A search for a target band gap of SiCO4 (P2) by adjusting the biaxial strain in the (001) plane

The question here is which biaxial strain in the (001) plane brings the band gap of SiCO4 (P2) to 8.61 eV within 0.03 eV. It is answered with HSE06@PBE calculations in GPAW 26.7.0. Before these calculations, the structures were relaxed with a different method, PBEsol. At settings other than 0, +1.5, +3 and +4.5 %, no runs could be done.

At +1.5 %, the first calculation gives 8.49 eV. Too low so far, and with only one run the direction is not known. A second run at +3 % gives 8.30 eV.

A linear estimate from the last two runs puts the target at about +0.6 %, so the next run is at 0 %, the nearest setting available. It gives 8.62 eV. This is within the tolerance, so the search ended after three runs.